Finding the strain along [001] under uniaxial stress that gives V3Co (Pm-3n) a chosen density

For V3Co (Pm-3n), the question is at which strain along [001] under uniaxial stress the density reaches 7.150 g/cm³, within 0.006 g/cm³. Calculations with r2SCAN in the unnamed plane-wave code answer it one run at a time. Only the following settings can be computed: -3, -2, -1 and 0 %.

A first calculation at -1 % yields 7.193 g/cm³. The value so far is too high. Since stretching a crystal usually lowers its density, the next setting to try is 0 %, on the side this points to. It gives 7.153 g/cm³. The value now falls within the accepted range around the target, so the search is complete after two runs.